For In4Te2SeS (single layer), the share of In replaced by Ga is sought at which the lattice parameter a equals 3.920 Å to within 0.010 Å. The lattice parameter a is calculated with r2SCAN using the unnamed code. It should be recorded that runs were possible at 0, 25, 50, 75 and 100 % and at no other settings.

The series began at 0 %, with a result of 4.157 Å. Because the first run was made at the extreme setting and its result was too high, the search can proceed in one direction only. The run at 50 % followed and gave 4.019 Å. The last two results, joined by a straight line, indicate roughly 86 %. At 75 %, the closest setting, the result was 3.949 Å. The change was in the right direction but insufficient, so the setting was moved further, to 100 %. It gave 3.901 Å. The target of 3.920 Å is bracketed by the results for 75 % and 100 %, which are neighbours among the available settings. Both miss the tolerance, so no setting is accepted. The result for 100 % is the closest, at 3.901 Å. By linear interpolation the target would be reached at about 90 %.